Goal: the biaxial strain in the (001) plane that brings the volume per atom of WO3 (P-42_1m) to 14.042 Å³, within 0.020 Å³. Each run is a calculation with PET-OMAD-S in UPET. Runs are possible only at the following settings: -1.2, 0, +1.2 and +2.4 %.

I start at 0 %, which gives 13.934 Å³.

The value so far is too low. Since stretching a crystal usually gives it more volume, the next run moves to +1.2 %, which gives 14.055 Å³. That is close enough to the target of 14.042 Å³, and the search stops after two runs.